### How we set the volume per atom of MnCdTeSe (R3m) by changing the strain along [0001] under uniaxial stress

We wanted to find the strain along [0001] under uniaxial stress at which MnCdTeSe (R3m) had a volume per atom of 28.117 Å³, give or take 0.020 Å³. For that we ran LDA in CP2K. Only the settings -1, 0, +1 and +2 % are admissible for the calculations.

At 0 %, the starting point, the calculation gave 28.237 Å³. Since stretching a crystal usually gives it more volume, and our value was too high, we went to −1 % next. It came out at 28.111 Å³. This result was close enough to the target of 28.117 Å³, and the search ended after two runs.